# Which of the crystals of four elements has the wanted band gap

Which of 11 crystals of four elements has a band gap of 2.18 eV, within 0.20 eV? To find out, we calculate the band gap with HSE06@PBE in GPAW for one candidate after another. The structures used here are not relaxed with the same method. They were relaxed earlier with PBEsol.

The mean atomic mass of each candidate is already known and is listed below.

| candidate | mean atomic mass (u) |
|---|---|
| KSrIn3P4 (P-43m) | 66.12 |
| CsRbClF (P4/mmm) | 68.21 |
| CaCdAsI (Pmm2) | 88.58 |
| ZnHg2PbTe4 (Pmm2) | 148.02 |
| MgZnCd2Se4 (Amm2) | 78.80 |
| AlGa9In2N12 (P31m) | 43.84 |
| Li2Ga2S3O (Pc) | 33.19 |
| Zn2CdHgTe4 (P3m1) | 119.27 |
| Ga2InBN4 (Cm) | 40.14 |
| LaTaSi2O8 (I-4m2) | 42.00 |
| ZnCd2SeS2 (Imm2) | 72.22 |

In earlier results for crystals of four elements, the band gap was mostly smaller when the mean atomic mass was higher. The next candidate is chosen with this in mind.

First we calculate ZnHg2PbTe4, which gives 0.62 eV. Too low. Moving to a lower mean atomic mass, the search takes CaCdAsI, at 88.58 u, which returns 1.72 eV. A straight line through the last two results puts the target at a mean atomic mass of about 63.72 u. Of the remaining candidates, KSrIn3P4 comes nearest (66.12 u), and it gives 0.92 eV. With KSrIn3P4 the value moved the wrong way, despite its mean atomic mass. Other factors matter too, and the search goes on. Since the value falls short of the target, Ga2InBN4 was taken next because of its lower mean atomic mass of 40.14 u. The result is 2.30 eV. That matches the target of 2.18 eV, so this crystal is the one sought.